### Selecting one of the films that contain zinc by its ionisation energy

Which of 12 films that contain zinc reaches an ionisation energy of 5.393 eV, within 0.060 eV? To answer this, I computed the ionisation energy of one candidate at a time with PBE in CP2K. The crystal structures were relaxed beforehand with PBEsol.

The following table gives the previously calculated band gap for each candidate.

```
candidate         crystal structure                    film  band gap (eV)
ZnSb(010)                      Pbca                   3.8 Å          0.949
MgZnO2(010)                    C2/m                   6.0 Å          0.992
Zn2SeS(11-20)                   R3m                   7.8 Å          2.241
SrZnCdAs2(11-20)               P3m1                   4.3 Å          1.122
ZnCdSeS(11-20)                 P3m1                   4.0 Å          2.581
ZnCdAsI(11-20)                  R3m                   8.9 Å          1.413
BaZnAsF(100)                 P4/nmm                   4.2 Å          1.028
Zn2CdTe3(100)                 I-4m2                   8.8 Å          1.682
ZnGeN2(11-20)                   R3m                   9.6 Å          0.335
ZnGa2TeS3(101)                    –  9 Å, Te at the surface          1.537
ZnO(10-10)                 wurtzite                  11.2 Å          0.952
ZnSe(11-20)                wurtzite                   7.9 Å          2.215
```

Earlier results for films that contain zinc show that those with a larger band gap mostly have a higher ionisation energy. I used this trend to guide the choice of candidates.

1. My first calculation was for BaZnAsF(100), giving 3.983 eV.
2. With the result too low, I selected ZnCdSeS(11-20), which has a larger band gap of 2.581 eV. It yielded 6.090 eV.
3. A linear estimate from the last two results places the target near a band gap of 2.067 eV. The nearest remaining candidate is ZnSe(11-20), with 2.215 eV, which gave 5.834 eV.
4. A straight line through the last two results puts the target at a band gap of about 1.585 eV. Of the remaining candidates, ZnGa2TeS3(101) comes closest, at 1.537 eV, and it gave 5.349 eV.

The crystal thus meets the criterion, and the search was complete after four runs.